# Searching crystals of two elements for a target band gap

The question is which of 12 crystals of two elements reaches a band gap of 5.5 eV, with a tolerance of 0.2 eV. G0W0@PBE calculations in ABINIT test one candidate at a time. The calculations start from structures already relaxed with PBE+D3(BJ).

Already available for each candidate is its mean atomic mass, as follows.

| candidate | structure | mean atomic mass (u) |
|---|---|---|
| MgCl2 | CdI2 type | 31.7 |
| GeS2 | CdI2 type | 45.6 |
| ZnO | P6_3/mmc | 40.7 |
| MgBr2 | CdI2 type | 61.4 |
| TeSe | P3_221 | 103.3 |
| ZrO2 | CdI2 type | 41.1 |
| PtO2 | CdI2 type | 75.7 |
| MgI2 | CdI2 type | 92.7 |
| MgCl2 | Pmma | 31.7 |
| SnS2 | P6_3mc | 60.9 |
| ZnO | wurtzite | 40.7 |
| CdSe | P3_221 | 95.7 |

For crystals of two elements, earlier results show that the band gap is mostly smaller when the mean atomic mass is higher, so the next candidate is chosen with that in mind. First up is CdSe, with a result of 1.0 eV. That lies below the target. Choosing a lower mean atomic mass leads to GeS2, at 45.6 u, which gives 1.3 eV. Since the value is too low, MgCl2 (CdI2 type) follows, with its lower mean atomic mass of 31.7 u. The result is 8.2 eV. Since the value is too high, ZrO2 follows, with its higher mean atomic mass of 41.1 u. The result is 5.6 eV. This crystal meets the target within the tolerance, which ends the search.